This search concerned the biaxial strain in the (001) plane needed for ZrTiO4 (I-4m2) to reach a volume per atom of 13.12 Å³, within 0.02 Å³. The volume per atom was calculated with PBE, using Quantum ESPRESSO. Runs could be performed only at 0, +1.5, +3 and +4.5 %.

A first run was made at +3 % and gave 13.42 Å³. Because stretching a crystal usually gives it more volume, and the value obtained so far was too high, the appropriate next setting was 0 %. It gave 13.12 Å³. The search was therefore finished, having reached 13.12 Å³ within the tolerance.